**Selecting one of the crystals of space group P3m1 by its band gap**

To find which of 11 crystals of space group P3m1 has a band gap of 2.260 eV within 0.200 eV, I calculated the candidates one by one with HSE06 in the unnamed code. Before these calculations, I relaxed all structures with PBEsol.

Each candidate's mean atomic mass is known in advance, as shown in the table below.

\begin{tabular}{lr}
\hline
candidate & mean atomic mass (u) \\
\hline
TiSi3O8 & 22 \\
Ta2NbCrN4 & 70 \\
LaSc3O6 & 37 \\
MgGePN & 35 \\
GaIn5N6 & 61 \\
LaAgSO & 74 \\
Mg4Hg2Te3Se3 & 93 \\
LiCuIBr & 69 \\
MgGeBiN & 80 \\
AuPd2Sn & 132 \\
RuW3N4 & 89 \\
\hline
\end{tabular}

I picked the next candidate using a trend seen in earlier results for crystals of space group P3m1, where those with a higher mean atomic mass mostly have a smaller band gap. Starting with TiSi3O8, I obtain 6.077 eV. Since the result exceeds the target, the next candidate has a higher mean atomic mass. I took MgGeBiN (80 u) and obtained 0.000 eV. A linear estimate from the last two points gives a mean atomic mass of about 58 u, so I chose GaIn5N6, whose mean atomic mass of 61 u is the nearest among the remaining candidates. This gives 0.874 eV. A straight line through the last two results puts the target at a mean atomic mass of about 31 u. Of the remaining candidates, MgGePN comes nearest (35 u), and it gives 2.147 eV. With this result, the crystal meets the target value 2.260 eV, and no further candidates were needed.